Searching crystals of space group P-6m2 for a target density

This section identifies which of 14 crystals of space group P-6m2 has a density of 11.52 g/cm³, within 0.40 g/cm³. We calculated candidates one by one with r2SCAN in VASP. Below, the candidates are listed with their known mean atomic mass.

```json
[
  {"candidate": "KSn2AsBr2", "mean atomic mass (u)": 85},
  {"candidate": "TiW2CN2", "mean atomic mass (u)": 76},
  {"candidate": "KCa4AsO3", "mean atomic mass (u)": 36},
  {"candidate": "Sc2InCuO4", "mean atomic mass (u)": 42},
  {"candidate": "Pt4SiGe", "mean atomic mass (u)": 147},
  {"candidate": "Ca3SeS2", "mean atomic mass (u)": 44},
  {"candidate": "InAgBi2", "mean atomic mass (u)": 160},
  {"candidate": "InCo4Bi", "mean atomic mass (u)": 93},
  {"candidate": "HfNbCN", "mean atomic mass (u)": 74},
  {"candidate": "Cu2AuSn", "mean atomic mass (u)": 111},
  {"candidate": "Ag2SnPbO4", "mean atomic mass (u)": 76},
  {"candidate": "La2HfSe2N2", "mean atomic mass (u)": 92},
  {"candidate": "La2BeSb2Te", "mean atomic mass (u)": 110},
  {"candidate": "TiMoSiGe", "mean atomic mass (u)": 61}
]
```

Earlier results for crystals of space group P-6m2 show that those with a higher mean atomic mass mostly have a higher density. We used this to guide the choice.

1. The first calculation, for Pt4SiGe, gives 15.88 g/cm³.
2. The value is too high. The next candidate, La2BeSb2Te, has a lower mean atomic mass of 110 u and gives 4.67 g/cm³.
3. The result falls short of the target. Cu2AuSn, with its higher mean atomic mass of 111 u, gives 10.44 g/cm³.

The search ends here with no result. The mean atomic mass sought lies between 111 u and 147 u, as follows from the computed values and the search rule. None of the uncomputed candidates falls in this window. The closest result remains that of Cu2AuSn, at 10.44 g/cm³, against a target of 11.52 g/cm³.